## A computational search of crystals of space group R3m for a specified elastic constant C12

We search 9 crystals of space group R3m for one with an elastic constant C12 of 189.06 GPa to within 1.00 GPa, computing each candidate in turn with rVV10 in the unnamed plane-wave code. The candidates and their volume per atom, as obtained in earlier calculations, are:

| candidate | volume per atom (Å³) |
|---|---|
| GeSb2Te2Se2 | 30.0 |
| GeTe | 29.4 |
| In2TeSe | 33.7 |
| Ge4Se3S | 24.1 |
| MoSe2 | 21.3 |
| BN | 9.1 |
| Al2TeSe | 28.8 |
| InBiS3 | 24.9 |
| Ga2TeSe | 28.5 |

Among crystals of space group R3m, previous calculations indicate that those with a larger volume per atom tend to have a lower elastic constant C12. The search uses this trend.

The search begins with In2TeSe. Its calculated elastic constant C12 is 18.21 GPa.

This is too low, so a crystal with a smaller volume per atom follows: BN, with 9.1 Å³. It gives 188.61 GPa.

This crystal meets the target of 189.06 GPa within the tolerance, so the search stops here.